We run UPET with PET-OMAD-S at several values of the strain along [111] under uniaxial stress until the density of AlNi (CsCl type) lies within 0.01 g/cm³ of 6.13 g/cm³. Runs are possible only at -2, -1, 0, +1 and +2 %, and the search therefore stays within this set.

Starting at +1 %, we find 6.03 g/cm³. So far the value is too low. We know that stretching a crystal usually lowers its density. The next run therefore uses -1 % and returns 6.10 g/cm³. A linear estimate from the last two runs places the target near -1.9 %. We run at -2 %, the closest setting available, and obtain 6.13 g/cm³. That meets the tolerance, so no further run is needed.

We collect every run from the steps above in the following table, in the order of execution.

\begin{tabular}{lr}
\hline
strain (\%) & density (g/cm³) \\
\hline
1 & 6.03 \\
-1 & 6.10 \\
-2 & 6.13 \\
\hline
\end{tabular}